## Searching among crystals of space group Cmmm for a target volume per atom

Looking for a volume per atom of 12.8 Å³ within 0.2 Å³ among 12 crystals of space group Cmmm, calculating one candidate at a time with LDA in SIESTA 5.4.2.

The candidates with their known mean atomic mass:

| candidate | mean atomic mass (u) |
|---|---|
| TiMo | 71.91 |
| TaMo3 | 117.20 |
| HfWO4 | 71.05 |
| BaSrPb2O6 | 73.53 |
| Pd2PbO3 | 78.01 |
| NbRuO4 | 43.00 |
| TiW | 115.85 |
| MgCdF4 | 35.45 |
| TaGe | 126.79 |
| AgW | 145.86 |
| Sc3InN4 | 38.21 |
| HfTi2N | 72.06 |

Earlier work on crystals of space group Cmmm suggests a rule of thumb: where the mean atomic mass is higher, the volume per atom is mostly larger too. We follow it here.

First candidate: TaGe, with a volume per atom of 18.4 Å³.

The last result is above the target, so the search moves to a lower mean atomic mass. MgCdF4, with 35.45 u, gives 12.7 Å³.

This is the crystal we were looking for, found after two runs.